## A target elastic constant C33 among crystals of space group P-3m1

Which of 10 crystals of space group P-3m1 has an elastic constant C33 of 48 GPa, within 10 GPa? The elastic constant C33 is calculated with PET-OMAD-S in UPET 0.3.1, one candidate at a time. The table lists the mean nearest-neighbour distance for each candidate, taken from earlier calculations.

| candidate | mean nearest-neighbour distance (Å) |
|---|---|
| NbSnC2 | 2.1220 |
| Ti2VC2N | 2.0921 |
| AlGa2Bi3 | 2.9735 |
| Ga3Pt2 | 2.5254 |
| YSc5N6 | 2.2587 |
| Al2In | 2.8833 |
| TiAl2Ru3 | 2.5850 |
| CaPb2Bi2 | 3.2347 |
| CaMg2Bi2 | 2.9854 |
| SrMg2As2 | 2.7687 |

Earlier results for crystals of space group P-3m1 link mean nearest-neighbour distance and elastic constant C33: where the mean nearest-neighbour distance is larger, the elastic constant C33 is mostly lower. This rule guides the search. Al2In comes first. Its elastic constant C33 is 88 GPa. That lies above the target. Choosing a larger mean nearest-neighbour distance leads to CaMg2Bi2, at 2.9854 Å, which gives 62 GPa. That is too high, so a crystal with a larger mean nearest-neighbour distance comes next: CaPb2Bi2, with 3.2347 Å. It gives 45 GPa. This crystal meets the target within the tolerance, which ends the search.